I wanted the biaxial strain in the (0001) plane at which Si5GeN8 (R-3m) has a minimum direct gap of 2.45 eV, to within 0.01 eV. To find it, I ran LDA in ABINIT 10.8.3. I used structures that had already been relaxed with PBEsol. The only settings available for runs are -3, -2, -1 and 0 %.

Starting at 0 %, I get 2.35 eV. Since the starting setting was already an extreme one and the result was too low, I could only move in one direction. The next run, with -2 %, gives 2.54 eV. The linear estimate from the last two points is about -1.1 %. I ran the closest available setting, -1 %, and got 2.46 eV. That is within the tolerance, so the search ends here.